Question: which of the 11 crystals of space group R3 has an effective hole mass of 2.03 mₑ, within 0.10 mₑ? The effective hole mass is calculated with r2SCAN in VASP, one candidate at a time.

The minimum direct gap of each candidate is known from earlier calculations:

| candidate | minimum direct gap (eV) |
|---|---|
| SnSbPS6 | 0.772 |
| Ag6SbPSe6 | 1.508 |
| BaCaScNbO6 | 3.728 |
| Si5Ge7 | 0.669 |
| Ti2ZnGeO6 | 2.015 |
| ZnCdGe2O6 | 2.762 |
| YAlIn2O6 | 3.073 |
| Al2Ga3InN6 | 2.452 |
| Al3GaO6 | 5.822 |
| LuAl3O6 | 5.967 |
| Si13Sn | 1.637 |

Trend for crystals of space group R3 from earlier results: larger minimum direct gap, mostly larger effective hole mass. The candidates are chosen accordingly.

1. For Al2Ga3InN6, the first candidate, the effective hole mass is 0.59 mₑ.
2. Too low. Next candidate, larger in minimum direct gap: BaCaScNbO6 (3.728 eV), with 3.25 mₑ.
3. Linear estimate from the last two results: minimum direct gap about 3.143 eV. Closest remaining candidate: YAlIn2O6, at 3.073 eV. Result: 2.03 mₑ.

This meets the target of 2.03 mₑ, so the search ends with this crystal.